Lattice parameter b of GeSnS2 (Pmn2_1) against pressure, aiming for a target value

The question is at what pressure the lattice parameter b of GeSnS2 (Pmn2_1) reaches 10.918 Å, to within 0.030 Å. It is answered by calculations with rVV10 in VASP. Runs can only be done at 0, 2, 4 and 8 GPa. Nothing in between is available.

The first run, at 8 GPa, gives 10.543 Å. Because pressure usually shortens the lattice parameters, and the current value is too low, 4 GPa is the setting to try next. It gives 10.755 Å.

A straight line through the last two runs reaches the target at about 0.9 GPa. The nearest setting available is 0 GPa, which gives 11.107 Å. The last two runs, joined by a straight line, point to roughly 2.1 GPa. Running at 2 GPa, the nearest available, gives 10.904 Å. Inside the tolerance, so no further runs are needed. Four runs in all.